Search over biaxial strain in the (0001) plane for a set mean nearest-neighbour distance in ZnCdSe2 (R3m)

Target: a mean nearest-neighbour distance of 2.524 Å for ZnCdSe2 (R3m), within 0.002 Å. The setting varied is biaxial strain in the (0001) plane, and each run uses PBEsol in VASP 6.6.1. Only the following settings can be calculated: 0, +1.5, +3 and +4.5 %.

At +3 %, the first result is 2.513 Å. Because stretching a crystal usually moves its atoms apart, a value that is too low points towards +4.5 %. That setting yields 2.523 Å. That is close enough to 2.524 Å, and the search finishes here.